**CdHg4Te5 (I-4m2): finding the biaxial strain in the (001) plane that gives a chosen volume per atom**

At which biaxial strain in the (001) plane does the volume per atom of CdHg4Te5 (I-4m2) come to 34.44 Å³, within 0.04 Å³? I answered this with vdW-DF-cx calculations in SIESTA. The settings are limited to -3.6, -2.4, -1.2 and 0 %, so any run has to use one of them.

The first run, at -1.2 %, gave 35.00 Å³.

At this point the result was too high. It is known that stretching a crystal usually gives it more volume, and that told me which side to search on. The next setting was -3.6 %, with a result of 34.45 Å³. Since this lies within the tolerance, no further runs were needed. The search took two runs in total.